Finding the share of Mo replaced by Na that gives MoN (P6_3/mmc) a wanted lattice parameter a

For MoN (P6_3/mmc), we search for the share of Mo replaced by Na that yields a lattice parameter a of 2.8284 Å, allowing a deviation of 0.0010 Å. Each trial is a calculation with HSE06 in the unnamed plane-wave code. For this question we are restricted to runs at 0, 2.78, 6.25 and 25 %.

The search opens with a run at 6.25 %, and the result is 2.8328 Å.

This is too high, and a single run does not tell us which way to move, so a second run is made at 2.78 %. It gives 2.8289 Å. Since this is within the tolerance, no further runs are needed, and the search ends after two runs.